Which of these 16 crystals of three elements has a transverse speed of sound of 3.1 km/s, within 0.1 km/s? To answer that, the candidates were calculated one at a time with r2SCAN in VASP 6.6.1.

The table below lists the volume per atom for each candidate, as known from earlier calculations.

<table>
<tr><th>candidate</th><th>structure</th><th>volume per atom (Å³)</th></tr>
<tr><td>Ta2WB6</td><td>R-3m</td><td>9.048</td></tr>
<tr><td>In3AsP2</td><td>I-4m2</td><td>26.623</td></tr>
<tr><td>Ga4As3P</td><td>P-43m</td><td>22.103</td></tr>
<tr><td>HfCrN2</td><td>P4/mmm</td><td>10.569</td></tr>
<tr><td>Hg2SeS</td><td>P3m1</td><td>27.907</td></tr>
<tr><td>CaSn3Se4</td><td>Pm-3m</td><td>27.105</td></tr>
<tr><td>Zr3HfO8</td><td>I-42m</td><td>11.216</td></tr>
<tr><td>GeSn3O8</td><td>Cmmm</td><td>11.380</td></tr>
<tr><td>Sc3AlN</td><td>Pm-3m</td><td>17.179</td></tr>
<tr><td>Cd2SeS</td><td>R-3m</td><td>21.722</td></tr>
<tr><td>InAlSb2</td><td>R3m</td><td>32.272</td></tr>
<tr><td>HfV3C4</td><td>Pm-3m</td><td>9.890</td></tr>
<tr><td>MgVO3</td><td>Cmcm</td><td>13.860</td></tr>
<tr><td>HfGeO4</td><td>P-42_1m</td><td>10.878</td></tr>
<tr><td>SrCaO2</td><td>R-3m</td><td>15.547</td></tr>
<tr><td>MgVO2</td><td>C2/m</td><td>9.561</td></tr>
</table>

A helpful pattern from earlier work on crystals of three elements is that those with a larger volume per atom mostly have a lower transverse speed of sound. We can use that to decide which candidate to try.

The first candidate is HfCrN2, and its transverse speed of sound comes out at 4.1 km/s.

Too high, so the next choice is a crystal whose volume per atom is larger. That is Sc3AlN, at 17.179 Å³, and it comes out at 5.2 km/s.

The rule of thumb did not hold for Sc3AlN, whose value moved away from the target. The volume per atom is only part of the picture, and the search goes on. With the result too high, Hg2SeS is chosen for its larger volume per atom of 27.907 Å³. It yields 1.3 km/s.

The last two results, joined by a straight line, reach the target at a volume per atom near 22.956 Å³. Ga4As3P is the nearest remaining candidate, at 22.103 Å³, and comes out at 3.1 km/s.

That is close enough to 3.1 km/s, so the search stops with this crystal.